# Finding the share of W replaced by Nb that gives W3MoS8 (Pmm2) a chosen lattice parameter c

The question here is at which share of W replaced by Nb the lattice parameter c of W3MoS8 (Pmm2) reaches 5.4890 Å, within 0.0100 Å. We answer it with rev-vdW-DF2 calculations in VASP. The available settings are limited to 0, 33.3, 66.7 and 100 %.

The first calculation is done at 66.7 %. It comes out at 5.6398 Å. Too high so far. To see which way the value moves, we make a second run at 100 %, which gives 5.7028 Å.

Wrong direction. Switching to the other side, at 33.3 %, we get 5.5645 Å. That moved toward the target without reaching it. The next run is further on, at 0 %, and gives 5.4902 Å. This is close enough to the target, and no further runs are needed.